Calculations with PBE, run in Quantum ESPRESSO, can tell us at which pressure the lattice parameter a of CuAu (P4/mmm) comes to 2.8358 Å, within a tolerance of 0.0030 Å. Only the following settings can be computed: 0, 3, 6, 9 and 12 GPa.

Starting at 0 GPa, the calculation returns 2.8735 Å. The value so far is too high. Since pressure usually shortens the lattice parameters, the next setting to try is 6 GPa, on the side this points to. It gives 2.8432 Å.

The last step went the right way but not far enough, so the next run is at 12 GPa, further on. It gives 2.8173 Å. The last two points, joined by a straight line, suggest about 7.7 GPa. So the next run is at 9 GPa, the nearest setting, with a result of 2.8301 Å. The search ends without a match. Between 6 GPa and 9 GPa, which sit next to each other among the available settings, the result passes through 2.8358 Å, but neither run lands close enough. Of the two, 9 GPa comes nearest, at 2.8301 Å. Interpolating in a straight line suggests the target would be reached at about 7.7 GPa.